Calculations at the PBE level with VASP were used to find the thickness of a film with (10-10) faces for which the surface energy of ZrN (NiAs type) equals 1.937 J/m² to within 0.005 J/m². Runs can be performed only at the settings 5.5, 8.3, 11.1 and 13.8 Å, and no intermediate values are accessible.

At 8.3 Å, a value of 2.021 J/m² was obtained. As the result exceeded the target and one run does not indicate the direction, a second calculation was performed at 11.1 Å, yielding 2.038 J/m². Since the previous change moved the result away from the target, the next run was made on the opposite side, at 5.5 Å, yielding 1.938 J/m². The deviation from the target of 1.937 J/m² is smaller than the tolerance, and the search was stopped at this point.